This study identifies, by calculation, the thickness of a film with (10-10) faces required for the band gap of ZnSe (wurtzite) to equal 2.02 eV within 0.02 eV. All runs use PBE+U as implemented in VASP. The geometries used here were obtained from earlier relaxations with PBEsol. The settings considered here are limited to 3.4, 6.9, 10.3 and 13.8 Å.

The first calculation, at 3.4 Å, gives 2.59 eV.

The starting setting lay at the end of the available range and produced a value that was too high. Only settings on one side are thus admissible, and 6.9 Å, tested next, gives 2.20 eV.

Although the last step approached the target, it fell short, so a run further on, at 10.3 Å, is made. This yields 2.08 eV.

The last step went the right way but stopped short of the target, so 13.8 Å is tried next, returning 2.02 eV.

With 2.02 eV at 13.8 Å, the target is met after four runs.